**Band gap among crystals that contain tin**

Among 8 crystals that contain tin, one is sought whose band gap equals 0.20 eV to within 0.05 eV. Candidates are calculated in turn with PBE, using FLEUR MaX-R8.1.

The candidates, together with their known mean atomic mass, are as follows:

```
candidate              mean atomic mass (u)
SnClF (P4/nmm)                           58
RbKSn2O3 (R-3m)                          59
TiFeSn (half-Heusler)                    74
CuAgPtSn (F-43m)                        121
ZnSnSb2 (P-4m2)                         107
SnC (wurtzite)                           65
Sn2Pb2Te2SeS (Pm)                       127
MoSn2 (P6_222)                          111
```

Within crystals that contain tin, earlier calculations show that a smaller band gap mostly accompanies a higher mean atomic mass. Candidates are chosen with this in mind. For RbKSn2O3, the first candidate, the calculation yields 1.28 eV. Being too high, this result points to a crystal with a higher mean atomic mass. The choice falls on MoSn2 (111 u), which yields 0.20 eV. The search thus ends with this crystal, whose value matches the target of 0.20 eV within the tolerance.